Candidates are 13 crystals of space group C2/m that contain selenium. Want mean nearest-neighbour distance at 3.031 Å, within 0.020 Å. LDA in CP2K, one at a time.

Table of candidates with their known mean atomic mass:

| candidate | mean atomic mass (u) |
|---|---|
| Bi2Te2Se | 150 |
| MnBiSe2I | 110 |
| InSe | 97 |
| MoTeSe | 101 |
| Sn6Te5Se | 119 |
| Ga2Sb2Te3Se3 | 100 |
| Pb7TeSe6 | 147 |
| Bi4Te3Se3 | 146 |
| CrPSe4 | 66 |
| Sn2TeSe3 | 100 |
| Ga2Se5 | 76 |
| Zn3Te2Se | 88 |
| SbAsTe2Se | 106 |

Earlier results on crystals of space group C2/m that contain selenium: mean atomic mass and mean nearest-neighbour distance mostly rise together. A higher mean atomic mass usually means a larger mean nearest-neighbour distance. This guides which candidate to try.

First calculation, Zn3Te2Se: 2.657 Å.

This is below the target, so a crystal with a higher mean atomic mass is next: Sn6Te5Se, with 119 u. It gives 3.043 Å.

The crystal we looked for is found. The search ends.